## Search among crystals that contain arsenic for a target minimum direct gap

Which of 9 crystals that contain arsenic has a minimum direct gap of 3.3 eV, within 0.1 eV? The minimum direct gap is calculated with HSE06@PBE in GPAW, one candidate at a time. Before these calculations, all structures had been relaxed with PBEsol. Known values of mean atomic mass for all candidates:

```
candidate   structure  mean atomic mass (u)
Na3AsS4         P-43m                  34.0
BaGa2As2       P2_1/c                  85.3
RuAs2            Pnnm                  83.6
Na3AsS3           R3c                  34.3
AlAs         wurtzite                  51.0
Sr3As4           Fdd2                  80.4
Al6SbAs3P2       P31m                  47.5
InAsO4         I4_1/a                  42.3
CaCdAsI          Pmm2                  88.6
```

In earlier results for crystals that contain arsenic, those whose mean atomic mass is higher mostly have a smaller minimum direct gap. The selection follows this rule, restricted to crystals that contain arsenic.

The first candidate is BaGa2As2, with a minimum direct gap of 1.9 eV. Too low: the search moves to a lower mean atomic mass, choosing Al6SbAs3P2 (47.5 u). The result is 2.5 eV. This is too low, so a crystal with a lower mean atomic mass is next: Na3AsS4, with 34.0 u. It gives 3.9 eV. A straight line through the last two results puts the target at a mean atomic mass of about 39.8 u. InAsO4 comes nearest among those left (42.3 u) and gives 3.2 eV. With this result the crystal meets the target of 3.3 eV, after four runs in all.